For GaFe3 (Cu3Au type), the biaxial strain in the (001) plane that brings the strain normal to the plane to -1.33 % within 0.20 % was sought through calculations with PBEsol in GPAW 26.7.0. Runs are restricted to the settings -1.5, -0.75, +0.75 and +1.5 %.

The first run, at +1.5 %, gave -2.55 %. The result up to this point was too low. This, together with the fact that a crystal that is stretched in a plane usually gets thinner across it, led to -0.75 % being calculated next, and 1.17 % was obtained. A straight line through the last two runs reaches the target at about +0.76 %. The nearest available setting, +0.75 %, gave -1.27 %. The target of -1.33 % was thus met within the tolerance, and no further runs were made.